The question addressed here is at which pressure the lattice parameter c of TiWO5 (I4mm) reaches 8.94 Å, within 0.04 Å, and calculations with VASP at the PBE level are used to answer it. In practice this question can only be addressed at 0, 3, 6, 9 and 12 GPa, since these are the only settings at which runs are possible.

The search begins at 0 GPa, where the result is 9.29 Å. The result so far was too high, and since pressure usually shortens the lattice parameters, the next run used 6 GPa, which gave 8.97 Å. Since this meets the target of 8.94 Å within the tolerance, the search ended here, having required two runs in all.